To identify a crystal with a volume per atom of 39.9 Å³ (tolerance 1.0 Å³) among 15 crystals that contain zinc, r2SCAN calculations were run in the unnamed code for one candidate at a time.

For all candidates, the mean atomic mass had been determined previously. The values are listed below.

| candidate | mean atomic mass (u) |
|---|---|
| Zn3Al (Cu3Au type) | 55.78 |
| MgZn4Te5 (R3m) | 92.38 |
| ZnPbTe2 (R3m) | 131.94 |
| Zn2Al7 (P-31m) | 35.51 |
| ZnAl2PbO6 (P-6m2) | 42.25 |
| ZnHg2Pb3Te6 (P3m1) | 154.48 |
| HfZn2 (cubic Laves) | 103.08 |
| MgZnSiGeP4 (I-4) | 39.29 |
| ZnSiN2 (P-6m2) | 30.37 |
| Zn2SeS (C2/m) | 60.45 |
| ZnGa2SiN4 (I-42m) | 36.12 |
| Mg3ZnSe2S2 (C2) | 45.04 |
| Zn3CdS4 (P-43m) | 54.60 |
| ZnCu2GeTeSe3 (P1) | 78.70 |
| ZnCu2GeTe4 (I-4) | 96.94 |

For crystals that contain zinc, previous results indicated that a higher mean atomic mass was mostly accompanied by a larger volume per atom. This trend was used to choose the next candidate.

A first calculation for ZnCu2GeTe4 yielded a volume per atom of 27.2 Å³. The value was below the target. A crystal with a higher mean atomic mass, ZnHg2Pb3Te6 at 154.48 u, was calculated next and yielded 39.4 Å³. This crystal met the requirement, and the search ended after two runs.